### Which of the crystals of space group C2/m has the wanted Fermi velocity

The question is which of 12 crystals of space group C2/m reaches a Fermi velocity of 3.989 ×10⁵ m/s, to within 0.200 ×10⁵ m/s. Each candidate is calculated separately with PBE, using FLEUR MaX-R8.1.

The table below lists the mean atomic mass of each candidate, which is already known.

| candidate | mean atomic mass (u) |
|---|---|
| FeNi3 | 57.98 |
| InCuTe2 | 108.39 |
| CoNi2Pd | 70.68 |
| Mg2PdPt | 87.53 |
| WN | 98.92 |
| In2PdPt | 132.78 |
| Co3Pd | 70.80 |
| Co3Cu | 60.09 |
| CoNi2Pt | 92.85 |
| PtIr | 193.65 |
| CoNi2Ru | 69.35 |
| AlCu2Pt | 87.29 |

Earlier results for crystals of space group C2/m show that those with a higher mean atomic mass mostly have a higher Fermi velocity. This rule guides the choice of the next candidate. Starting with CoNi2Ru, we obtain 2.492 ×10⁵ m/s. The value is short of the target, so a crystal with a higher mean atomic mass comes next. For CoNi2Pt, with 92.85 u, the result is 2.560 ×10⁵ m/s. The result is below the target. The next choice is a crystal with a higher mean atomic mass: InCuTe2, at 108.39 u. It gives 5.716 ×10⁵ m/s. From the last two results, a straight line points to a mean atomic mass near 99.89 u. WN is nearest among those left, with 98.92 u, and gives 3.976 ×10⁵ m/s. This crystal meets the target of 3.989 ×10⁵ m/s within the tolerance. The search ends here, after four runs.